We look for a maximum zone-centre phonon frequency without LO shift of 623 cm⁻¹, within 20 cm⁻¹, among 12 crystals of four elements. Each candidate is calculated in turn with SevenNet-l3i5 in SevenNet.

For each candidate, the volume per atom is already available from earlier work. The table lists them.

| candidate | volume per atom (Å³) |
|---|---|
| AlGaCu2O4 (C2/m) | 10.774 |
| Ni6Pd2Si3Ge (Pm) | 12.253 |
| CuAg2PtSn2 (Immm) | 19.346 |
| Mg3Zn2CdO6 (P3m1) | 13.041 |
| Mg2ZnCdO4 (P4mm) | 11.052 |
| Ni3AgSn2Sb (Cm) | 17.709 |
| NiIr3Si3Ge (Pm) | 14.295 |
| ZrTiNb2N4 (P4mm) | 11.014 |
| Mg4ZnSnO6 (P2/m) | 10.995 |
| Al2SnPbO6 (I-42m) | 10.788 |
| CoAg4PdSn2 (Pm) | 17.675 |
| BaHfFe2O6 (P4/mmm) | 11.997 |

For crystals of four elements, earlier results suggest that volume per atom and maximum zone-centre phonon frequency without LO shift move in opposite directions: a larger volume per atom usually means a lower maximum zone-centre phonon frequency without LO shift. This is how the candidates are chosen. The search begins with AlGaCu2O4, whose maximum zone-centre phonon frequency without LO shift is 722 cm⁻¹. Since the value lies above the target, we take Ni6Pd2Si3Ge, whose volume per atom is larger at 12.253 Å³. Its result is 378 cm⁻¹. A straight line through the last two results puts the target at a volume per atom of about 11.200 Å³. Of the crystals left, Mg2ZnCdO4 comes nearest, at 11.052 Å³, and gives 542 cm⁻¹. That is below the target, so the next candidate has a smaller volume per atom: Al2SnPbO6, at 10.788 Å³. It gives 707 cm⁻¹. Above the target. Next is ZrTiNb2N4, with a volume per atom of 11.014 Å³, which is larger. The calculation gives 622 cm⁻¹. The result is within the tolerance. This is the crystal we were searching for.